I wanted to find out which of 10 crystals of three elements had a minimum optical phonon frequency of 16.03 cm⁻¹, within 4.00 cm⁻¹. The candidates were calculated one at a time with CHGNet 0.3.0+D3(BJ) in the chgnet package.

Before the search began, the mean atomic mass of each candidate was known. It is given below.

| candidate | mean atomic mass (u) |
|---|---|
| CoAgO2 (R-3m) | 49.70 |
| ZnCdSe2 (P3m1) | 83.93 |
| Sc2AlN3 (P-3m1) | 26.49 |
| KNiF3 (cubic perovskite) | 30.96 |
| YAl2N3 (P3m1) | 30.82 |
| ScAuSn (half-Heusler) | 120.21 |
| GaCuSe2 (I-42d) | 72.80 |
| GaInP2 (P3m1) | 61.62 |
| SrMg2N2 (P-3m1) | 32.85 |
| BiTeBr (Pnma) | 138.83 |

Since earlier results for crystals of three elements mostly paired a higher mean atomic mass with a lower minimum optical phonon frequency, this was used to decide which candidate to try. For the first candidate, KNiF3, the minimum optical phonon frequency was 118.42 cm⁻¹. Because the result was too high, the search turned to a higher mean atomic mass. ScAuSn, with a mean atomic mass of 120.21 u, gave 104.56 cm⁻¹. The value was too high. The next candidate therefore had a higher mean atomic mass: BiTeBr, with 138.83 u, which gave 16.91 cm⁻¹. This identified the crystal that had been sought, so no more candidates were checked.